We now seek, among 9 crystals that contain germanium, a crystal with a mean nearest-neighbour distance of 2.7662 Å, allowing 0.0400 Å. The mean nearest-neighbour distance is obtained with PBE+rVV10L in VASP for one candidate after another. The table below gives the mean atomic mass of each candidate, which is known beforehand.

| candidate | structure | mean atomic mass (u) |
|---|---|---|
| Zr2SiGe | Pmn2_1 | 70.8 |
| Ge3N4 | I-43d | 39.1 |
| Si3GeO8 | C2/m | 23.7 |
| GaGe2SbTe5 | P3m1 | 108.3 |
| Si5Ge3 | P3m1 | 44.8 |
| Ge2Sb2Se5 | P-3m1 | 87.1 |
| Co4Si3Ge | R3 | 49.1 |
| ZnGeO3 | R-3 | 37.2 |
| Ge4SnSeS4 | R3m | 61.6 |

In earlier results for crystals that contain germanium, the crystals whose mean atomic mass is higher mostly have a mean nearest-neighbour distance that is larger. This trend guides the choice.

1. For GaGe2SbTe5, the first candidate, the calculation gives a mean nearest-neighbour distance of 2.9279 Å.
2. Too high. Following the rule of thumb, we choose Ge2Sb2Se5, whose mean atomic mass of 87.1 u is lower, and find 2.8117 Å.
3. A straight line through the last two results puts the target at a mean atomic mass of about 78.8 u. Of the remaining candidates, Zr2SiGe comes nearest, at 70.8 u, and it gives 2.6570 Å.

At this point the search ends without a match. The results so far, together with the rule that guided the search, indicate that the crystal we want should have a mean atomic mass between 70.8 u and 87.1 u. None of the untried candidates falls in that range. The closest result came from Ge2Sb2Se5, at 2.8117 Å.